The search covers 14 crystals of space group P-43m that contain phosphorus, and ends when a candidate with a bulk modulus of 141.2 GPa, within 4.0 GPa, is found. Each LDA calculation is done in CP2K.

The candidates and their volume per atom, taken from earlier calculations, are shown below.

| candidate | volume per atom (Å³) |
|---|---|
| InB3P4 | 14.36 |
| In4SbP3 | 26.97 |
| Al4P3N | 16.97 |
| Al4PN3 | 12.28 |
| GaB3P4 | 13.26 |
| GaIn3P4 | 23.52 |
| In4Sb3P | 31.35 |
| Ga3InP4 | 20.95 |
| Ga4As3P | 21.55 |
| In4As3P | 26.93 |
| Ga4P3N | 17.31 |
| B4P3N | 9.83 |
| Al4As3P | 21.71 |
| Al4AsP3 | 20.56 |

In earlier results for crystals of space group P-43m that contain phosphorus, those with a larger volume per atom have mostly had a lower bulk modulus. This trend, which holds for crystals of space group P-43m that contain phosphorus, is used to guide the choice. The first calculation, for In4Sb3P, gives a bulk modulus of 51.1 GPa. Too low, so Ga4P3N is chosen next for its smaller volume per atom of 17.31 Å³. Its result is 105.3 GPa. The value is below the target. The next candidate has a smaller volume per atom: Al4PN3, at 12.28 Å³, which gives 157.3 GPa. On a linear estimate, the target corresponds to a volume per atom near 13.84 Å³. Among the remaining crystals InB3P4 is closest, at 14.36 Å³, and its result is 129.5 GPa. The last two results, joined by a straight line, reach the target at a volume per atom of approximately 13.48 Å³. The next candidate is therefore GaB3P4 (13.26 Å³), giving 143.4 GPa. This is the crystal that matches 141.2 GPa, so the search finishes here.